Which of 10 films that contain sulfur has a net spin moment per atom of 2.3 μB, to within 0.1 μB? The net spin moment per atom is calculated for one candidate after another with PBE in Quantum ESPRESSO. Earlier calculations already provide mean nearest-neighbour distance for all candidates, summarised in this table.

| candidate | crystal structure | film | mean nearest-neighbour distance (Å) |
|---|---|---|---|
| CrAgS2(11-20) | R3m | 7.1 Å | 2.3421 |
| MnS2(001) | Pa-3 | 11.0 Å | 2.2496 |
| KMnS2(001) | C2/c | 7.3 Å | 2.4547 |
| MnCdS2(100) | Pmn2_1 | 8.2 Å | 2.4004 |
| V2SO3(100) | – | 9 Å, S at the surface | 1.9178 |
| MnS(001) | rock salt | 15.3 Å | 2.5248 |
| TiFeS2(10-10) | P-3m1 | 8.7 Å | 2.3458 |
| NaCrSeS(11-20) | R3m | 7.4 Å | 2.4729 |
| Ti2FeS4(001) | C2/m | 10.5 Å | 2.3736 |
| Ti3Nb3S2O10(100) | – | 10 Å, S at the surface | 2.0210 |

The choice of candidates draws on earlier results for films that contain sulfur, in which those with a larger mean nearest-neighbour distance mostly show a larger net spin moment per atom. A first calculation on V2SO3(100) yields 0.3 μB. The value lies below the target. A candidate with a larger mean nearest-neighbour distance is needed. MnS(001), at 2.5248 Å, gives 2.3 μB. Being within the tolerance, this crystal concludes the search.